The search covers 14 crystals of four elements, looking for a minimum direct gap of 3.92 eV within 0.10 eV. I calculated the minimum direct gap for one candidate at a time, with PBEsol+D3(BJ) in GPAW. For the crystal structures, a relaxation with another method, PBE+D3(BJ), was done first.

What we did know from the start is the mean atomic mass of each crystal:

```json
[
  {"candidate": "InBAsN (P-6m2)", "mean atomic mass (u)": 53.6},
  {"candidate": "CuSbBr2F2 (Pmn2_1)", "mean atomic mass (u)": 63.9},
  {"candidate": "K4SrSe2F2 (P4/mmm)", "mean atomic mass (u)": 48.9},
  {"candidate": "GaSbI3Cl3 (P3)", "mean atomic mass (u)": 84.8},
  {"candidate": "BiSb3Te3S3 (Cm)", "mean atomic mass (u)": 105.3},
  {"candidate": "Bi2Sb2Te3Se3 (Pm)", "mean atomic mass (u)": 128.1},
  {"candidate": "RbNaBr2O8 (R3m)", "mean atomic mass (u)": 33.0},
  {"candidate": "LiBiBr2Cl2 (Cmmm)", "mean atomic mass (u)": 74.4},
  {"candidate": "ZnCdSnO3 (P4mm)", "mean atomic mass (u)": 57.4},
  {"candidate": "RbKBr2O8 (R3m)", "mean atomic mass (u)": 34.4},
  {"candidate": "CdHgI2Br2 (P-4m2)", "mean atomic mass (u)": 121.1},
  {"candidate": "MgZnH4O4 (C2/m)", "mean atomic mass (u)": 15.8},
  {"candidate": "InH4NF4 (I4/mcm)", "mean atomic mass (u)": 20.9},
  {"candidate": "GaIn3Se2S2 (P3m1)", "mean atomic mass (u)": 79.5}
]
```

The choice is guided by earlier results for crystals of four elements: in those, a higher mean atomic mass mostly came with a smaller minimum direct gap. The first candidate is RbKBr2O8, and its minimum direct gap comes out at 2.89 eV. Since the value falls short, the next candidate is InH4NF4, whose mean atomic mass of 20.9 u is lower. The result is 3.96 eV. That is close enough to 3.92 eV, so the search stops with this crystal.